In search of the right pressure: the lattice parameter a of YAlN2 (P3m1)

My question here is simple: what pressure brings the lattice parameter a of YAlN2 (P3m1) to 3.4324 Å, give or take 0.0020 Å? To find out, I ran PET-OMAD-S calculations in UPET. The settings available to me were limited to 0, 1.5, 3 and 6 GPa.

The first calculation, at 0 GPa, comes out at 3.4613 Å. So far the value was too high. It is well established that pressure usually shortens the lattice parameters, so the next setting to try was 1.5 GPa, and it gave 3.4456 Å. Fitting a straight line to the last two runs points to about 2.8 GPa. The nearest setting, 3 GPa, gives 3.4327 Å. Since this is within the tolerance, there was no need for another run.